Which of 13 point defects in crystals that contain nitrogen has a substitution energy of 4.85 eV, within 0.30 eV? The substitution energy is calculated with PBEsol in the unnamed code, one candidate at a time.

Earlier calculations provide the change in volume per atom of all candidates. They are listed here.

```
candidate,crystal structure,defect,change in volume (%)
Sc4AlN5,I4/m,"O-doped, cell of 30 atoms",-0.33
Ti6CN5,C2/m,"B-doped, cell of 24 atoms",1.41
ScN,rock salt,"Ca-doped, cell of 54 atoms",0.95
Nb4WCN4,P3m1,"S-doped, cell of 40 atoms",1.84
TiTaNb2N4,P3m1,"Bi-doped, cell of 32 atoms",3.00
ZrZnN2,P3m1,"P-doped, cell of 36 atoms",2.61
MgSiN2,P3m1,"C-doped, cell of 36 atoms",0.39
AlIn3N4,P-43m,"Cd-doped, cell of 32 atoms",2.66
FeAg3C6N6,P-31m,"B-doped, cell of 32 atoms",1.07
AlN,zinc blende,"Se-doped, cell of 54 atoms",2.93
TaNb5N6,Cm,"Bi-doped, cell of 36 atoms",2.58
Y2C3N6,C2/m,"Al-doped, cell of 33 atoms",0.95
HfTi4N5,R-3m,"Na-doped, cell of 40 atoms",-0.45
```

Earlier results for point defects in crystals that contain nitrogen show that those with a larger change in volume per atom mostly have a higher substitution energy. This trend guided the choice of candidates. A first calculation for S-doped Nb4WCN4 yields −0.31 eV. Since the value is below the target, Bi-doped TiTaNb2N4 is chosen for its larger change in volume per atom of 3.00 %. Its result is 7.16 eV. A linear estimate from the last two results gives a change in volume per atom of about 2.64 %. Of the remaining candidates, Cd-doped AlIn3N4 (2.66 %) is closest. It yields 4.86 eV. This is the crystal that was looked for, and the search ends.